Our task is to find the shear strain between [001] and [100] at which Sr2TaBiO6 (Amm2) has a minimum direct gap of 1.98 eV, within 0.01 eV. We shall do this by running r2SCAN calculations in VASP. Before these calculations, the crystal structures were relaxed with a different method, PBEsol. We are limited to a fixed set of settings here, namely 0, +1.5, +3 and +4.5 %, so no other values can be chosen.

Our first calculation is at +1.5 %. The result is 1.85 eV.

That is too low, and a single run cannot tell us which way to go, so we make a second run at +3 %. It gives 1.89 eV.

The last step went the right way but not far enough, so we go further, to +4.5 %. This gives 1.98 eV.

The result is close enough to the target value of 1.98 eV, so no further runs are needed.